Finding the share of In replaced by Ga that gives ScIn3O6 (R3) a chosen Young's modulus

Suppose we need the Young's modulus of ScIn3O6 (R3) to be 182.82 GPa, within 2.00 GPa. We find the share of In replaced by Ga that achieves this by calculating with PBE in VASP at one setting after another. Only a fixed set of settings is available for the runs, namely 0, 33.3, 66.7 and 100 %.

We begin at 0 % and obtain 167.45 GPa. We started at the edge of the range of settings. That result was too low, which left only the settings on one side as candidates. Of these, 66.7 % came next, with a result of 181.43 GPa. This result meets the target within the tolerance, so we stopped the search at this point.